Among 12 crystals that contain yttrium, I searched for one with a maximum zone-centre phonon frequency without LO shift within 20.0 cm⁻¹ of 779.8 cm⁻¹, calculating the candidates one at a time with SevenNet-l3i5 in SevenNet 0.13.0.

The following table shows, for every candidate, the mean nearest-neighbour distance known from earlier calculations.

```
candidate,structure,mean nearest-neighbour distance (Å)
Y3TiN4,Pm-3m,2.3873
YTi2Al3O9,Cmmm,1.8944
Li4YSbO6,C2,2.0655
YSc2N3,I4/mmm,2.2376
YScAl2O6,P4/mmm,1.9918
Y2ScAlN4,I4/mmm,2.2464
YNbO4,Imm2,1.9656
Y2I2NCl,P-4m2,2.8688
LaYHf2O7,Imma,2.1410
Y2TaNbO8,P2,1.9947
YScAl2O6,Imm2,1.9550
YScInN3,I4mm,2.2826
```

I relied on a trend seen in earlier results for crystals that contain yttrium: where the mean nearest-neighbour distance is larger, the maximum zone-centre phonon frequency without LO shift mostly falls.

1. The first candidate is Y2I2NCl, and its maximum zone-centre phonon frequency without LO shift comes out as 292.0 cm⁻¹.
2. Since the result is too low, the next candidate has a smaller mean nearest-neighbour distance. I chose Li4YSbO6 (2.0655 Å), which gives 671.0 cm⁻¹.
3. Too low, so I looked for a smaller mean nearest-neighbour distance and took YTi2Al3O9 (1.8944 Å). The result is 864.3 cm⁻¹.
4. A straight line through the last two results puts the target at a mean nearest-neighbour distance of about 1.9692 Å. Of the remaining candidates, YNbO4 comes nearest, at 1.9656 Å. It gives 853.8 cm⁻¹.
5. Since the result is too high, the next candidate has a larger mean nearest-neighbour distance. I chose Y2TaNbO8 (1.9947 Å), which gives 780.0 cm⁻¹.

The candidate Y2TaNbO8 gives 780.0 cm⁻¹ and meets the target of 779.8 cm⁻¹, after five runs.